At what biaxial strain in the (001) plane does the mean nearest-neighbour distance of Mn2ReSnC (P4/mmm) reach 2.1447 Å, to within 0.0010 Å? We answer this with calculations using PBEsol in GPAW 26.7.0. The choice is restricted to -0.5, 0, +0.5 and +1 %, since these are the only settings at which a run can be made.

At 0 %, the starting point, the result is 2.1295 Å.

So far the value is too low. Physics gives a clear hint here: stretching a crystal usually moves its atoms apart. Following that hint, we move to +1 % and obtain 2.1451 Å.

That is close enough to the target of 2.1447 Å, so we stop.